The aim is to find, among 8 crystals with the wurtzite structure, one with a maximum zone-centre phonon frequency without LO shift of 728 cm⁻¹, give or take 20 cm⁻¹. Candidates are calculated one by one with AM05 in SIESTA.

From previous calculations, the mean nearest-neighbour distance of every candidate is known. The table lists them.

```
candidate  mean nearest-neighbour distance (Å)
CuI                                     2.6102
AlAs                                    2.4722
InP                                     2.5618
InAs                                    2.6549
SiC                                     1.8911
CuBr                                    2.4451
AlN                                     1.8942
GaAs                                    2.4673
```

Among crystals with the wurtzite structure, a larger mean nearest-neighbour distance has mostly gone with a lower maximum zone-centre phonon frequency without LO shift in earlier results. That is used here to pick candidates.

First up is InP, which gives 325 cm⁻¹.

The result is below the target. Moving to a smaller mean nearest-neighbour distance, we try AlN (1.8942 Å), which gives 718 cm⁻¹.

That is a match, which ends the search after two runs.